**Target ionisation energy: a search through films that contain indium**

Which of 10 films that contain indium reaches an ionisation energy of 5.059 eV? A deviation of up to 0.020 eV is accepted. The candidates are calculated one after the other, using PBEsol+D3 in GPAW 26.7.0. Structures were not relaxed in this step. They had been relaxed beforehand with PBE. For each candidate, the band gap was calculated earlier. The table below collects these values.

| candidate | crystal structure | film | band gap (eV) |
|---|---|---|---|
| In3Sb2As(100) | Imm2 | 6.9 Å | 0.4 |
| GaInSbAs(11-20) | R3m | 6.6 Å | 0.2 |
| CuInS2(110) | I-42d | 3.9 Å | 1.4 |
| InCuSe2(110) | I-42d | 8.3 Å | 0.6 |
| In2AsP(11-20) | R3m | 10.7 Å | 0.8 |
| In3AsP2(100) | I-4m2 | 4.3 Å | 1.7 |
| AlIn2AsP2(11-20) | P3m1 | 8.3 Å | 1.4 |
| InCuO2(11-20) | R-3m | 10.1 Å | 0.2 |
| GaIn4As5(100) | Imm2 | 8.6 Å | 0.9 |
| GaInAs2(11-20) | R3m | 10.6 Å | 0.7 |

Earlier results cover films that contain indium. Within this group, the ionisation energy is mostly higher when the band gap is larger. This trend guides the next choice. The search starts with CuInS2(110). The calculated ionisation energy is 5.491 eV. Since the value is too high, InCuSe2(110) follows. Its band gap of 0.6 eV is smaller. The calculation gives 5.062 eV. The condition is fulfilled by this crystal. No further candidates are examined.